Among 9 crystals of space group Cmcm, we seek a crystal whose effective electron mass equals 0.78 mₑ to within 0.02 mₑ. Candidates are calculated one after the other with PBE, using VASP. Earlier calculations provide the band gap for all candidates. These values are collected below.

| candidate | band gap (eV) |
|---|---|
| YIn2N3 | 0.522 |
| CdSn2O5 | 0.353 |
| BaSrZr2O6 | 3.396 |
| LiH2ClO | 5.412 |
| AsPO4 | 1.421 |
| WO3 | 1.345 |
| MgZr2O5 | 4.314 |
| Si | 0.519 |
| KLiZrS3 | 1.356 |

The selection relies on a trend found earlier for crystals of space group Cmcm: a larger band gap mostly accompanies a larger effective electron mass.

For WO3, the first candidate, the calculation gives 0.37 mₑ.

Being below the target, the result points to a crystal with a larger band gap. For BaSrZr2O6, with 3.396 eV, the calculation gives 0.61 mₑ.

The last two results, connected by a straight line, point to a band gap of about 4.849 eV. The next candidate is therefore MgZr2O5, whose band gap of 4.314 eV is closest. Its result is 1.54 mₑ.

The three runs made did not yield the wanted crystal. Its band gap is expected to lie between 3.396 eV and 4.314 eV, an estimate based on the results so far and on the rule that directed the search. Every untried candidate lies outside this interval. The closest value obtained was 0.61 mₑ, for BaSrZr2O6.